At which biaxial strain in the (0001) plane does the Fermi velocity of ZnInNiSb (P3m1) reach 7.60 ×10⁵ m/s, within 0.01 ×10⁵ m/s? PBE calculations in GPAW 26.7.0 answer this. You can run the calculation at 0, +0.5, +1 and +1.5 %, but at no other setting.

At 0 %, the first result is 7.71 ×10⁵ m/s.
The first run used an end setting of the range and its result was too high, so only settings on one side remain. The next is +1 %, which gives 7.64 ×10⁵ m/s.
The linear estimate from the last two runs is about +1.57 %, so the next run is at +1.5 %, the closest available setting: 7.60 ×10⁵ m/s.
At +1.5 % the result, 7.60 ×10⁵ m/s, is close enough to 7.60 ×10⁵ m/s. The search took three runs.